Crystals that contain magnesium: selection by minimum direct gap

Among 10 crystals that contain magnesium, one with a minimum direct gap of 1.366 eV (tolerance 0.200 eV) is sought. Candidates are calculated one by one using PBE in CP2K. Candidates and their known mean atomic masses:

```json
[
  {"candidate": "MgTlH3 (cubic perovskite)", "mean atomic mass (u)": 46.34},
  {"candidate": "MgHfIn2O6 (P-6m2)", "mean atomic mass (u)": 52.84},
  {"candidate": "MgSiO3 (R3c)", "mean atomic mass (u)": 20.08},
  {"candidate": "Mg2ZrGeO6 (R3)", "mean atomic mass (u)": 30.85},
  {"candidate": "Mg2SeS (P4/mmm)", "mean atomic mass (u)": 39.91},
  {"candidate": "MgPb4Te2Se3 (R3m)", "mean atomic mass (u)": 134.52},
  {"candidate": "Na2MgC2O6 (R-3)", "mean atomic mass (u)": 17.30},
  {"candidate": "Li2MgSi2O6 (R-3)", "mean atomic mass (u)": 17.30},
  {"candidate": "MgZnFeH6 (F-43m)", "mean atomic mass (u)": 16.84},
  {"candidate": "Li2MgSiS4 (Pmn2_1)", "mean atomic mass (u)": 24.31}
]
```

The choice of candidates follows a trend seen earlier for crystals that contain magnesium. Where the mean atomic mass is higher, the minimum direct gap is mostly smaller.

The search begins with Na2MgC2O6, for which the result is 4.570 eV.

This is too high, so a crystal with a higher mean atomic mass is next: MgHfIn2O6, with 52.84 u. It gives 0.359 eV.

The last two results, joined by a straight line, point to a mean atomic mass of roughly 44.34 u. Next: MgTlH3 (46.34 u), result 3.248 eV.

Result of three runs: the target of 1.366 eV was not reached. According to the data collected and the rule used to choose candidates, the wanted crystal should have its mean atomic mass between 46.34 u and 52.84 u. No untried candidate lies in that interval. The nearest value was 0.359 eV, for MgHfIn2O6.